**Search for the thickness of a film with (111) faces at which Ni (fcc) reaches a target mean nearest-neighbour distance**

The thickness of a film with (111) faces at which the mean nearest-neighbour distance of Ni (fcc) equals 2.4321 Å within 0.0008 Å is sought. Calculations are carried out with PBEsol in SIESTA. Runs are possible at the following settings only: 6, 10, 14 and 18 Å.

The search is started at 6 Å, where 2.4199 Å is found. Because the first run was placed at the end of the available range and its value was too low, the search is restricted to the settings on one side. The next run uses 10 Å, and 2.4266 Å is obtained.

The last step went in the right direction but not far enough, so the next run is made further on, at 18 Å. It gives 2.4360 Å. Between 10 Å and 18 Å, where the target is known to lie, a run at 14 Å is made and gives 2.4324 Å. With this result inside the tolerance, the search is complete after four runs.

The table below lists each run described above, in the order of execution.

```
thickness (Å),mean nearest-neighbour distance (Å)
6,2.4199
10,2.4266
18,2.4360
14,2.4324
```